## Locating the strain along [001] under uniaxial stress that yields a desired uniaxial stress for Al2GaSb3 (I-4m2)

For Al2GaSb3 (I-4m2), we vary the strain along [001] under uniaxial stress until the uniaxial stress matches 0.283 GPa to within 0.060 GPa, calculated with PBE in CP2K. Calculations are available only at -1, -0.5, +0.5 and +1 %.

We start at -0.5 % and obtain -0.271 GPa. +0.5 % is chosen next because the value is too low and more stretching needs more tensile stress. This run gives 0.281 GPa. This value falls inside the tolerance, which concludes the search.